## Finding the share of P replaced by As that gives EuZn2P2 (P-3m1) a chosen density

Which share of P replaced by As gives EuZn2P2 (P-3m1) a density of 6.52 g/cm³ within 0.04 g/cm³? Runs with MACE-MPA-0 in MACE answer this. The available settings are limited to 0, 16.7, 66.7, 83.3 and 100 %.

At 16.7 %: 5.91 g/cm³. The value is too low, and the direction is not yet known. A second run at 83.3 % gives 6.39 g/cm³. Right direction, not far enough. Next 100 %: 6.50 g/cm³. The search is complete after three runs, as this result lies within tolerance.